A target volume per atom among crystals of space group R3m

Target: a volume per atom of 29.398 Å³, within 0.700 Å³, among 13 crystals of space group R3m. Candidates are computed in turn with LDA in CP2K 2026.2. Known mean atomic mass of the candidates:

| candidate | mean atomic mass (u) |
|---|---|
| HgZnTe2 | 130.3 |
| Si2GeC2 | 30.6 |
| Mn2SbBr | 77.9 |
| B5Sb2P3 | 39.0 |
| AlBiTeSe2 | 104.3 |
| Ge4TeSe3 | 81.9 |
| BP | 20.9 |
| ScSbO3 | 42.9 |
| Ge2BiSbTe5 | 123.8 |
| Ga3Sb2N5 | 52.3 |
| RbKIBr | 82.8 |
| InPO3 | 38.8 |
| Hg5Se4S | 135.1 |

Among crystals of space group R3m, those whose mean atomic mass is higher have mostly shown a larger volume per atom in earlier results. The search uses this as a guide. The first candidate, AlBiTeSe2, gives 25.785 Å³. Since the result falls short of the target, the next candidate is chosen with a higher mean atomic mass. This is HgZnTe2, with a mean atomic mass of 130.3 u, and its calculation yields 30.534 Å³. The linear estimate from the last two results is a mean atomic mass of about 124.1 u. The closest remaining candidate is Ge2BiSbTe5, at 123.8 u: 29.767 Å³. This crystal fits the target, so the search stops here.